This experiment determines, with PBEsol in SIESTA, the biaxial strain in the (001) plane at which SnSiO4 (Pc) has a minimum direct gap within 0.009 eV of 2.461 eV. No setting other than -2, -1, 0, +1 and +2 % can be used in the runs.

At 0 % the first result is 2.506 eV.

Too high. To learn which direction lowers it, the next run is at -2 %, which gives 2.575 eV.

The last two runs, joined by a straight line, place the target at about +1.3 %. At +1 %, the nearest setting available, the result is 2.456 eV.

That lies within the tolerance, and no further runs are needed.

The runs described above are listed below in the order in which they were carried out.

\begin{tabular}{lr}
\hline
strain (\%) & minimum direct gap (eV) \\
\hline
0 & 2.506 \\
-2 & 2.575 \\
1 & 2.456 \\
\hline
\end{tabular}